To find the biaxial strain in the (001) plane at which Cs2PbCl6 (Fm-3m) had a strain normal to the plane of −2.69 %, within 0.20 %, a series of PET-MAD-S 1.6+D3(BJ) calculations was run in UPET. Only the settings -2.4, -1.2, +1.2 and +2.4 % were available for the runs.

The first value obtained, at −2.4 %, was 2.30 %. The value so far was too high. Since a crystal that is stretched in a plane usually gets thinner across it, the next run used −1.2 %, which gave 1.28 %. A linear estimate from the last two runs put the target at about +3.5 %, so the next run was made at the nearest available setting, +2.4 %. It gave −2.56 %. This was within the tolerance, and the search ended there.